**Selection of a crystal from crystals that contain aluminium by its formation energy**

A crystal with a formation energy of −0.751 eV/atom, to within 0.080 eV/atom, is to be found among 12 crystals that contain aluminium. Each candidate is calculated in turn with WC in SIESTA 5.4.2.

For each candidate, the mean nearest-neighbour distance had already been calculated. These values are collected in the table below.

```
candidate,mean nearest-neighbour distance (Å)
AlCuS2 (Pmn2_1),2.2345
TaAlO4 (Pbcn),1.8941
ScAlN2 (R-3m),2.1187
ScAlGaInS6 (R3),2.4472
AlGa2SbAs2 (P3m1),2.5035
Ti3AlSi (Pm-3m),2.4692
GaAlAs2 (Pmc2_1),2.4671
Al3GaS6 (R3),2.3890
Al3Ag (Cu3Au type),2.8636
Hf2AlC (R-3m),2.4357
LiAlGe (P4/nmm),2.6310
AlGaIn2O6 (Cm),1.9312
```

A trend known from earlier results for crystals that contain aluminium was used: a larger mean nearest-neighbour distance mostly goes with a higher formation energy.

The search begins with Al3Ag, which gives 0.016 eV/atom.

A crystal with a smaller mean nearest-neighbour distance is required, as the last value is too high. LiAlGe, whose mean nearest-neighbour distance is 2.6310 Å, yields −0.257 eV/atom.

A straight line through the last two results puts the target at a mean nearest-neighbour distance of about 2.2101 Å. Of the remaining candidates, AlCuS2 comes closest with 2.2345 Å, and it gives −0.773 eV/atom.

The target of −0.751 eV/atom is matched within the tolerance by this crystal, and the search was closed after three runs.